At which biaxial strain in the (001) plane does the minimum direct gap of GeO2 (rutile) reach 3.662 eV, within 0.020 eV? Calculations with mBJ in VASP answer this. The geometry of each crystal comes from an earlier relaxation with PBEsol, which is a different method from the one used here. Calculations are available only at the following settings: -1.6, -0.8, 0, +0.8 and +1.6 %.

A first calculation at -0.8 % yields 3.559 eV. Since the value is too low and a single run gives no direction, a further run follows at +0.8 %. It gives 3.403 eV. The last two runs, joined by a straight line, point to roughly -1.86 %. At -1.6 %, the nearest available setting, the result is 3.651 eV. With this result inside the tolerance, the search is complete. It took three runs.